Among 9 crystals with the wurtzite structure that contain nitrogen, the aim is to find one whose longitudinal speed of sound is 11.0 km/s, within 0.3 km/s. Each candidate is calculated in turn with r2SCAN using VASP 6.6.1.

For each candidate, the mean nearest-neighbour distance is already known from earlier calculations:

```
candidate  mean nearest-neighbour distance (Å)
BN                                       1.562
TaN                                      1.966
PaN                                      2.213
InN                                      2.164
GaN                                      1.949
LaN                                      2.443
AcN                                      2.543
WN                                       1.996
VN                                       1.860
```

For crystals with the wurtzite structure that contain nitrogen, earlier results suggest that the longitudinal speed of sound is mostly lower where the mean nearest-neighbour distance is larger. The choice of candidates follows this trend.

1. The search starts with BN, whose longitudinal speed of sound comes out as 16.3 km/s.
2. Since the value is too high, the search turns to a larger mean nearest-neighbour distance, choosing TaN (1.966 Å). It gives 5.4 km/s.
3. On a straight line through the two latest results, the target corresponds to a mean nearest-neighbour distance near 1.758 Å. Next is VN, the closest of those left at 1.860 Å. It gives 8.1 km/s.

The search ended without a match. Judging by the results so far and the rule that guided the search, the wanted crystal should have a mean nearest-neighbour distance between 1.562 Å and 1.860 Å, but none of the untried candidates falls in that range. The closest result was that of VN, at 8.1 km/s.